**Progress on a search of crystals that contain gallium by effective electron mass**

Using PBEsol in Quantum ESPRESSO, we calculate the effective electron mass of 11 crystals that contain gallium one at a time until we find one at 0.28 mₑ, within 0.03 mₑ.

Previous calculations supply the band gap of each candidate. They are summarised in the following table.

| candidate | band gap (eV) |
|---|---|
| Ga4As3P (Pc) | 0.720 |
| ScAl4GaN6 (P3m1) | 2.695 |
| Sc2AlGaInN5 (Imm2) | 1.408 |
| ZnGaTlO4 (R3m) | 0.419 |
| LiGaTe2 (I-42d) | 1.656 |
| AlGa5In2N8 (Cm) | 1.145 |
| Mg2Al3GaO8 (R-3m) | 4.425 |
| Nb2GaInO8 (P2) | 3.177 |
| YGaO3 (R3c) | 3.819 |
| AlGa4P5 (R3m) | 1.445 |
| Al6GaSb7 (I-4m2) | 0.914 |

A useful guide comes from earlier results for crystals that contain gallium: where the band gap is larger, the effective electron mass is mostly larger as well.

The search begins with Ga4As3P, with an effective electron mass of 0.05 mₑ. Since the value is too low, we picked LiGaTe2, which has a larger band gap of 1.656 eV. The result is 0.49 mₑ. The last two results define a straight line that reaches the target at a band gap of about 1.209 eV. Among those left, AlGa5In2N8 is closest (1.145 eV), and its result is 0.14 mₑ. A straight line through the last two results puts the target at a band gap of about 1.349 eV. Of the remaining candidates, Sc2AlGaInN5 (1.408 eV) comes nearest, and it gives 0.45 mₑ. The search has ended without a match. Taken together, the results so far and the rule that guided the search place the wanted crystal at band gap between 1.145 eV and 1.408 eV, but none of the untried candidates falls in that range. The nearest result came from AlGa5In2N8, at 0.14 mₑ.